**The shear modulus across crystals that contain cadmium and the search for a desired value**

Which of 12 crystals that contain cadmium attains a shear modulus of 36.54 GPa, within a tolerance of 0.80 GPa? Candidates are calculated in turn, at the Stillinger-Weber level in LAMMPS 22 Jul 2025.

Previous calculations provide the mean nearest-neighbour distance for all of the candidates. These values are given below.

\begin{tabular}{lr}
\hline
candidate & mean nearest-neighbour distance (Å) \\
\hline
Zn2CdHgSe4 (Pm) & 2.50 \\
Cd4HgTe5 (P3m1) & 2.80 \\
Cd6TeSe3S2 (Pm) & 2.58 \\
ZnCd5SeS5 (Cm) & 2.48 \\
Zn5CdS6 (P3m1) & 2.35 \\
Cd7HgSe2S6 (Cm) & 2.54 \\
Zn3Cd3SeS5 (Cm) & 2.41 \\
Zn3Cd3TeSe3S2 (P31m) & 2.47 \\
Zn2Cd2TeSeS2 (Amm2) & 2.47 \\
ZnCd3SeS3 (Pmm2) & 2.46 \\
ZnCdHg4Te3Se3 (Cm) & 2.64 \\
Zn5CdTe2Se3S (Cm) & 2.47 \\
\hline
\end{tabular}

Which candidate to try is decided with reference to crystals that contain cadmium, for which earlier work shows that a larger mean nearest-neighbour distance is mostly accompanied by a lower shear modulus. Starting with Zn5CdTe2Se3S, one obtains a shear modulus of 32.31 GPa. As the result falls short of the target, the next candidate should have a smaller mean nearest-neighbour distance. Zn3Cd3SeS5, with 2.41 Å, yields 36.79 GPa. At 36.79 GPa, the result for Zn3Cd3SeS5 meets the target, and the search is complete after two runs.